The question is which strain along [0001] under uniaxial stress gives Cd4Hg2Te5S (P3m1) a uniaxial stress of 0.55 GPa, within 0.10 GPa. It is answered by calculations with MACE-MPA-0, carried out in MACE 0.3.16. Calculations are available only at the following settings: -2, -1, +1 and +2 %.

A first calculation at -1 % gives -0.47 GPa.
Because more stretching needs more tensile stress, a value that is too low points the search towards +2 %, where the result is 0.99 GPa.
A straight line through the last two runs reaches the target at about +1.1 %. The nearest available setting is +1 %, which gives 0.49 GPa.
The result agrees with the target of 0.55 GPa within the tolerance, so the search stops here.